Locating a wanted elastic constant C13 among crystals of three elements

The elastic constant C13 of 12 crystals of three elements is calculated one by one with MACE-MPA-0 in MACE 0.3.16 until one comes within 5 GPa of 125 GPa. Earlier calculations provide the mean nearest-neighbour distance for every candidate, as listed in the table.

```
candidate,structure,mean nearest-neighbour distance (Å)
Y2CO,R-3m,2.4857
Fe2SiGe,P-6m2,2.3949
FeCoNi2,P4mm,2.4783
In5B2Sb7,R3m,2.6221
ZrSiO4,P-42_1m,1.8508
CoCuRu,I4mm,2.5222
Al3CoAg2,P3m1,2.6007
CoCuPt,P6_3/mmc,2.4842
Zn8Se3S5,P3m1,2.3857
ZrHgS3,R-3c,2.5228
DyYN2,P4/mmm,2.4550
Mg4InSb,R-3m,2.8903
```

Since earlier results for crystals of three elements show that those with a larger mean nearest-neighbour distance mostly have a lower elastic constant C13, the mean nearest-neighbour distance of each candidate offered a guide to where its elastic constant C13 would lie.

1. The search starts with Fe2SiGe, which gives an elastic constant C13 of 76 GPa.
2. The result is too low. Turning to a smaller mean nearest-neighbour distance, the next candidate is Zn8Se3S5 (2.3857 Å), which gives 36 GPa.
3. Against the rule of thumb, Zn8Se3S5 took the result further from the target. The mean nearest-neighbour distance is therefore not all that matters, and the search proceeds. With the value too low, a candidate with a smaller mean nearest-neighbour distance follows. ZrSiO4, whose mean nearest-neighbour distance is 1.8508 Å, gives 126 GPa.

This is the crystal sought, since its result meets the target of 125 GPa.